## A target Young's modulus among crystals of space group R-3 that contain oxygen

Which of 11 crystals of space group R-3 that contain oxygen has a Young's modulus of 97 GPa, within 7 GPa? To find out, we calculate the Young's modulus with SevenNet-0 in SevenNet, one candidate at a time.

Earlier calculations already give the volume per atom of each candidate, as listed in the following table.

| candidate | volume per atom (Å³) |
|---|---|
| Cu2IrOsO6 | 10.7 |
| Nb3RuO8 | 10.9 |
| La2HfPbO6 | 16.5 |
| Al2O3 | 9.2 |
| CaSnO3 | 13.9 |
| ScIn3O6 | 13.0 |
| MnCoO3 | 10.0 |
| MgSiO3 | 9.1 |
| Ga2O3 | 10.5 |
| Na8HfO6 | 13.1 |
| In2O3 | 14.1 |

A useful guide here comes from earlier results for crystals of space group R-3 that contain oxygen. In these, a larger volume per atom is mostly found together with a lower Young's modulus, and we chose candidates accordingly.

The calculation for Al2O3, the first candidate, gives 294 GPa. Since we are above the target, we look for a larger volume per atom. For La2HfPbO6 it is 16.5 Å³, and the result is 98 GPa. This crystal is therefore the one we set out to find, with 97 GPa as the target, and no further candidates needed checking.